**The pressure at which GaBSbN (R3m) reaches the density I was after**

My question here is simple: what pressure brings the density of GaBSbN (R3m) to 6.15 g/cm³, give or take 0.03 g/cm³? To find out, I ran PBE calculations in SIESTA. Only the following settings could be computed: 0, 3, 6, 9 and 12 GPa.

The first calculation, at 0 GPa, comes out at 5.69 g/cm³. So far the value was too low. It is well established that pressure raises the density, so the next setting to try was 6 GPa, and it gave 6.02 g/cm³. The linear estimate from the last two runs is about 8.4 GPa. The nearest setting I can use is 9 GPa, which gives 6.16 g/cm³. This falls within the tolerance, and I stopped there.